Calculations with LDA in Quantum ESPRESSO are performed on one candidate at a time to find which of 12 crystals that contain sodium has a band gap of 0.88 eV, within 0.20 eV. For each candidate, the formation energy obtained in earlier calculations is given in the table below.

| candidate | structure | formation energy (eV/atom) |
|---|---|---|
| NaInSi | P4/nmm | 0.0438 |
| NaAg3S2 | Fd-3m | -0.3745 |
| NaYF4 | R-3m | -3.8753 |
| BaNaZrTaO6 | F-43m | -3.3243 |
| NaGaSe2 | I4/mcm | -0.8315 |
| NaTaSO2 | P4/mmm | -2.2900 |
| Na2MoO4 | spinel | -2.3057 |
| NaGe3P3 | Pmc2_1 | -0.1656 |
| Na4SeSO8 | F222 | -1.8650 |
| NaGaSi | P4/nmm | -0.0484 |
| NaZn2Al2 | I4/mmm | 0.0784 |
| Na2Te | antifluorite | -0.9201 |

For crystals that contain sodium, it is known from earlier results that the band gap is mostly smaller where the formation energy is higher. This relation served as a guide in the search.

For NaYF4, the first crystal calculated, the band gap comes out as 6.75 eV. This result is too high, so a crystal with a higher formation energy is taken next: NaInSi, with a formation energy of 0.0438 eV/atom. It gives 0.00 eV. Linear estimation based on the previous two results points to a formation energy of about -0.4671 eV/atom. Accordingly, NaAg3S2, with -0.3745 eV/atom, is calculated next, giving 0.99 eV. This crystal meets the target within the tolerance and is thus the one being looked for.